The question here concerns CoNiSiGe (P2_1): for what strain along [100] under uniaxial stress is its transverse strain equal to -0.802 %, within 0.090 %? I address it with PET-OMat-S, as implemented in UPET 0.3.1. The available data are limited to the settings -2.4, -1.2, +1.2 and +2.4 %.

I started the search at -2.4 %, where the value comes out as 0.874 %. It is known that a crystal that is stretched in one direction usually shrinks across it. With the current value too high, this points me towards -1.2 %, where the result is 0.431 %.

On a linear estimate from the last two runs, the target lies at about +2.1 %. The next run was therefore at +2.4 %, which is as close as the settings allow, and it gives -0.826 %. With this result inside the tolerance, no further runs are needed. The search took three runs.